We look for the biaxial strain in the (001) plane that brings the band gap of Ba2HfTiO6 (Fm-3m) to 2.492 eV, with a tolerance of 0.010 eV. The calculations use PBEsol as implemented in the unnamed code. Runs can be carried out at 0, +0.8, +1.6 and +2.4 % but not in between or beyond these settings.

Our first run is at +1.6 % and gives 2.354 eV. This is too low, and a single run does not show which way to go, so a second run follows at 0 %. It gives 2.487 eV. The result falls within the tolerance, which completes the search in two runs.